# Finding the biaxial strain in the (0001) plane that gives TaNbCo4 (P-3m1) a chosen maximum atomic spin moment

The aim here is to find the biaxial strain in the (0001) plane that gives TaNbCo4 (P-3m1) a maximum atomic spin moment of 1.110 μB, within 0.050 μB. All runs use PBE, in VASP 6.6.1. Runs are available only at -2, -1, 0, +1 and +2 %.

The search starts at +1 %. This gives 0.994 μB. The value is too low. The direction is not yet known. A second run at 0 % gives 0.805 μB. A straight line through the last two points crosses the target at about +1.6 %. The run at +2 %, the nearest setting, gives 1.124 μB. This is within the tolerance. The search ends here.